Using r2SCAN in VASP 6.6.1, we look for the strain along [001] under uniaxial stress at which Si2C3 (I-4m2) has a minimum direct gap of 1.74 eV, give or take 0.02 eV. The available settings are -2.4, -1.2, 0, +1.2 and +2.4 %. Calculations at any other setting cannot be requested.

Our first setting is 0 %. The result is 1.93 eV. The result lies above the target. A second run at -1.2 % is needed to find the direction, and it gives 1.87 eV. Fitting a straight line to the last two runs places the target at about -3.8 %. We take -2.4 %, the nearest available setting, which yields 1.74 eV. The result is within the tolerance, which ends the search.